# Search over pressure for a target lattice parameter a of TiCo6Mo (P-6m2)

Calculations with r2SCAN in VASP were used to find the pressure giving TiCo6Mo (P-6m2) a lattice parameter a of 5.016 Å, within 0.005 Å. The set of settings was fixed in advance at 0, 4, 8 and 16 GPa, so runs could be made at these values only.

The first run, at 0 GPa, gave 5.038 Å.

The result up to this point was too high, and pressure usually shortens the lattice parameters. The search therefore went on with 8 GPa, which gave 4.990 Å.

A straight line through the last two runs reached the target at about 3.7 GPa. The nearest setting available, 4 GPa, gave 5.013 Å.

The value lay within the tolerance, which ended the search.

All runs described above are listed below in the order in which they were made.

| pressure (GPa) | a (Å) |
|---|---|
| 0 | 5.038 |
| 8 | 4.990 |
| 4 | 5.013 |